Among 12 crystals of three elements, I searched for one whose band gap is 1.682 eV to within 0.100 eV. Each candidate was calculated separately with PBE+D3 in GPAW. Before these calculations, I relaxed all structures with PBEsol.

I list the candidates with their mean atomic mass, which was available before the search.

| candidate | mean atomic mass (u) |
|---|---|
| AlGa2P3 (I-4m2) | 43.23 |
| Zn3SbP (Pmm2) | 69.77 |
| Ag4AsBr (R-3m) | 97.72 |
| Al5In3O12 (P1) | 33.57 |
| Na2Zn3Te4 (P-43m) | 83.61 |
| AlInO3 (R32) | 37.96 |
| Be4TeSe3 (P-43m) | 50.07 |
| In4Se5S (P1) | 88.62 |
| AlBSb2 (P3m1) | 70.33 |
| Al2InP3 (Imm2) | 43.62 |
| KAlTe2 (I4/mcm) | 80.32 |
| CdCuS2 (P3m1) | 60.02 |

I guide the choice by a trend seen in earlier results for crystals of three elements: those with a higher mean atomic mass mostly have a smaller band gap. I started with Be4TeSe3 and obtained 3.713 eV. To bring the value down, I picked Na2Zn3Te4, with a higher mean atomic mass (83.61 u), and got 1.045 eV. The two latest results, joined by a straight line, point to a mean atomic mass of roughly 75.60 u. I chose KAlTe2, whose mean atomic mass of 80.32 u is closest, and got 1.651 eV. This crystal is the one I was looking for.